Using r2SCAN in VASP, we look for the share of Au replaced by Cu that brings the extinction coefficient at 193 nm of Au5Sn (R32) to 1.883, within 0.009. We're limited here, because the only settings available for a run are 0, 60, 80 and 100 %.

Our opening run at 60 % yields 1.797. That's below the target. Since one run can't tell us the direction, we add a run at 0 %, which gives 1.685. That went the wrong way, so we switch to the other side, at 80 %, and get 1.857. Drawing a straight line through the last two points puts the target near 92 %, so we go to 100 %, the closest available setting, and get 1.903. The target of 1.883 lies between the results for the neighbouring settings 80 % and 100 %, and since there is nothing available between them and neither result is within the tolerance, no setting meets the target. The closest is 100 %, with 1.903. A straight line between the two would hit the target at about 91 %.